## Pressure needed for a given lattice parameter b in Re3B (Cmcm)

This search looks for the pressure at which the lattice parameter b of Re3B (Cmcm) comes to 9.347 Å, to within 0.010 Å. PET-MAD-S 1.6 calculations, run in UPET 0.3.1. Only 0, 5, 10, 15 and 20 GPa are open for calculation.

At 0 GPa the result is 9.395 Å. Current result: too high. Because pressure usually shortens the lattice parameters, 10 GPa is the setting to try next. The run gives 9.289 Å. Drawing a line through the last two results gives about 4.5 GPa. At 5 GPa the result is 9.342 Å. 9.342 Å at 5 GPa is within tolerance. Search closed after three runs.